The question here is which pressure brings the density of GaAs (zinc blende) to 7.55 g/cm³ within 0.10 g/cm³, and we address it with PBE in the unnamed plane-wave code. Only the settings 0, 1.8, 4.5 and 60 GPa were available for the calculations, and any answer must be drawn from them.

The first run, at 0 GPa, gives 5.06 g/cm³. The value so far was too low. Because pressure raises the density, the next run used 1.8 GPa, which gave 5.21 g/cm³.

A straight line through the last two runs reaches the target at about 29.9 GPa. The nearest available setting is 4.5 GPa, which gives 5.40 g/cm³. Drawing a straight line through the last two results places the target near 35.1 GPa. The run at 60 GPa, the nearest possible setting, gives 7.54 g/cm³. This lies within the tolerance, so the search ends here.